Calculations with PBEsol in Quantum ESPRESSO 7.5 are run on one candidate at a time to find which of 15 crystals of three elements has an isotopically pure lattice thermal conductivity at 300 K of 123 W/(m K), within 5 W/(m K). Earlier calculations give the following Debye temperature for each candidate.

```
candidate	elastic Debye temperature (K)
LiZnSb (half-Heusler)	289
AlInO3 (R3m)	587
Zr2SN2 (P-3m1)	529
LiGaO2 (I4_1/amd)	676
AlGa2N3 (I-4m2)	680
CaCd2As2 (P-3m1)	268
AlIn2N3 (P-3m1)	588
Be2SeS (P-4m2)	549
Sr3SbN (Pm-3m)	317
AgBO2 (I-42d)	560
NaNbO2 (P6_3/mmc)	607
Al3As2P (I-4m2)	421
K3TeF (Pm-3m)	240
KMgF3 (cubic perovskite)	547
RbTlO2 (R-3m)	251
```

Among crystals of three elements, a higher Debye temperature has mostly gone with a higher isotopically pure lattice thermal conductivity at 300 K in earlier results. The choice follows this.

The first candidate is K3TeF, with an isotopically pure lattice thermal conductivity at 300 K of 1 W/(m K). The last result is too low, so a crystal with a higher Debye temperature comes next: LiGaO2, at 676 K. It gives 9 W/(m K). Too low, so the search moves to a higher Debye temperature and takes AlGa2N3, with 680 K. The result is 128 W/(m K). Close enough to 123 W/(m K), so this crystal is the one looked for.